## Finding a wanted band gap among crystals of space group R3

Target: a band gap of 1.0 eV, within 0.2 eV. The candidates are 12 crystals of space group R3. Their band gap is calculated one by one with PBE in CP2K 2026.2. All structures had first been relaxed with PBEsol. The table below gives the known mean atomic mass of each candidate.

| candidate | mean atomic mass (u) |
|---|---|
| NaTi2BiO6 | 42.37 |
| La2TiBiO6 | 63.07 |
| NaLiMoSnO6 | 34.06 |
| Al3Pd3PtGe | 83.49 |
| Li2WSnTe6 | 108.20 |
| ScAlFe2O6 | 27.96 |
| Li7BiO6 | 25.25 |
| Cd2GeSnO6 | 51.22 |
| Li7TaO6 | 23.25 |
| ScMn2BiO6 | 45.98 |
| Li7NbO6 | 16.96 |
| LaSc2GaO6 | 39.45 |

Among crystals of space group R3, a higher mean atomic mass mostly goes with a smaller band gap. Earlier results show this. The choice of candidate follows from it. A first calculation for LaSc2GaO6 gives 4.5 eV. This lies above the target. The search moves to a higher mean atomic mass. The candidate is Al3Pd3PtGe (83.49 u), and it gives 0.0 eV. The last two results define a straight line. It reaches the target at a mean atomic mass of roughly 73.70 u. La2TiBiO6, at 63.07 u, is the nearest remaining crystal. It yields 0.6 eV. Drawn straight through the last two results, the line meets the target near 49.46 u in mean atomic mass. Cd2GeSnO6 comes nearest of the rest, at 51.22 u. The value is 0.9 eV. The match is found. The search ends here, after four runs.